A search was made for the biaxial strain in the (010) plane at which the mean nearest-neighbour distance of VWSi2 (Pmm2) equals 2.5089 Å to within 0.0005 Å, using PBE as implemented in GPAW. Only the settings 0, +1.2, +2.4 and +3.6 % can be examined, as the runs are restricted to these values.

The first calculation, at 0 %, gives 2.5190 Å. With the first run placed at one end of the range of settings and its result too high, the remaining candidates all lay on one side, and the following run, at +1.2 %, gave 2.5135 Å. The straight line connecting the two latest results crosses the target at about +2.2 %, and the nearest available choice, +2.4 %, gives 2.5088 Å. This lies within the tolerance, and the search ended there.